The aim was to find the biaxial strain in its plane at which the minimum direct gap of GeP (single layer) reached 2.661 eV, within 0.005 eV. This was done with HSE06 calculations in VASP 6.6.1. Relaxation of the crystal structures had been carried out beforehand with LDA. Runs could be performed only at 0, +0.75, +1.5 and +2.25 %.

Starting at +1.5 %, the first result was 2.558 eV.

The value was too low. Since one run alone did not show which way to go, a second run followed at 0 %, giving 2.661 eV.

The result lay within the tolerance of the target, so the search for 2.661 eV was complete after two runs.